Among 10 films that contain palladium, one with a maximum atomic spin moment of 1.72 μB ± 0.09 μB is to be found. PBE calculations in FLEUR are made for one candidate at a time. Prior to these calculations, the structures were relaxed with PBEsol. From earlier calculations, the following values of density of states near the Fermi level are available for the candidates:

```
candidate	crystal structure	film	DOS within 0.2 eV of the Fermi level (states/eV per atom)
Mn2Co4Pd3(001)	–	12 Å, Mn at the surface	0.897
Co3Pd2(0001)	–	10 Å, Pd at the surface	1.058
Ni4Pd2Pt3(001)	–	12 Å, Pd at the surface	1.528
FeCoPd(0001)	–	12 Å, Pd at the surface	0.849
Co3Pd(110)	Pmmm	8.3 Å	0.975
CoPd(0001)	–	8 Å, Pd at the surface	0.997
NiPdPt(0001)	–	13 Å, Pd at the surface	1.488
Co4PdIr(110)	–	7 Å, Ir at the surface	1.241
Fe2Ni3Pd3(111)	–	8 Å, Pd at the surface	0.752
FePdRh2(110)	–	8 Å, Fe at the surface	1.339
```

The candidates were chosen with the help of a trend seen in earlier results for films that contain palladium: where the density of states near the Fermi level is higher, the maximum atomic spin moment is mostly smaller.

A first calculation for FeCoPd(0001) yields 2.65 μB. Too high a value is found, so the search moves to a higher density of states near the Fermi level. For Co3Pd2(0001), with 1.058 states/eV per atom, 1.81 μB is obtained. The target of 1.72 μB is met within the tolerance, so this crystal is the one that was looked for.